Finding a crystal with a wanted band gap among crystals of space group Fm-3m

Which of 10 crystals of space group Fm-3m has a band gap of 1.1 eV, within 0.2 eV? The band gap is calculated with AM05 in VASP 6.6.1, one candidate at a time. Before these calculations, all structures had been relaxed with r2SCAN.

The known mean atomic masses of the candidates are listed below.

| candidate | mean atomic mass (u) |
|---|---|
| Rb2KAlF6 | 35.1 |
| Cs2AgSbBr6 | 97.5 |
| LuYF6 | 47.2 |
| K2SnBr6 | 75.1 |
| K2AgSbCl6 | 52.1 |
| SrTi2PbO6 | 48.7 |
| Cs2SiF6 | 45.3 |
| LuYCl6 | 59.6 |
| MgPb2TeO6 | 66.2 |
| K2TaCl6 | 52.4 |

Among crystals of space group Fm-3m, a higher mean atomic mass mostly goes with a smaller band gap, according to earlier results. The choice of candidate follows this. The first candidate is Rb2KAlF6, and its band gap comes out as 6.8 eV. Too high, so the search moves to a higher mean atomic mass. K2SnBr6, at 75.1 u, gives 1.2 eV. This crystal is the one that was looked for, so the search ends here.